Selecting a crystal with a target maximum zone-centre phonon frequency without LO shift from crystals that contain lead

Among 14 crystals that contain lead, the aim was to find one with a maximum zone-centre phonon frequency without LO shift of 563.40 cm⁻¹ within 20.00 cm⁻¹. The maximum zone-centre phonon frequency without LO shift was calculated for one candidate at a time with SevenNet-l3i5 in SevenNet.

Previously calculated values of the mean nearest-neighbour distance for the candidates are summarised below.

```
candidate,mean nearest-neighbour distance (Å)
PbO2 (rutile),2.19
SrSn2PbO6 (I-42m),2.19
Mn2Cu2PbAs (P4mm),2.64
ScNbPb2O6 (P4/mmm),2.17
GePb2C (R3m),2.52
ScNbPb2O6 (Amm2),2.05
ZrPbBi2O6 (I-42m),2.25
Sr2SnPbO6 (P4/mmm),2.24
CaNb2PbO6 (P4mm),2.18
SrCaPb2O6 (P4/mmm),2.31
BaZrHfPbO6 (Pmm2),2.20
ZnHgPb6S8 (P2/m),2.66
Sc2Zn4CoPb4 (Pmm2),2.84
TaPb2SbS6 (C2/m),2.57
```

Candidates were selected using the trend found earlier for crystals that contain lead: a larger mean nearest-neighbour distance mostly came with a lower maximum zone-centre phonon frequency without LO shift.

The search began with CaNb2PbO6, which gave 636.24 cm⁻¹.

The value was above the target. A crystal with a larger mean nearest-neighbour distance, ZrPbBi2O6 at 2.25 Å, was calculated next and yielded 578.20 cm⁻¹.

This crystal met the requirement, and the search ended after two runs.